To pin down the strain along [0001] under uniaxial stress at which AlGa2InSe6 (R3) had a density of 5.657 g/cm³, within 0.004 g/cm³, a series of PET-MAD-S 1.6 runs was made in UPET. Only a fixed set of settings was available for the simulations: -3, -2, -1 and 0 %.

Starting at 0 %, the calculation returned 5.626 g/cm³.
With the current value too low, the search drew on a basic fact: stretching a crystal usually lowers its density. Following it, the next run was made at -1 % and gave 5.655 g/cm³.
The value was within the tolerance of the target, which ended the search after two runs.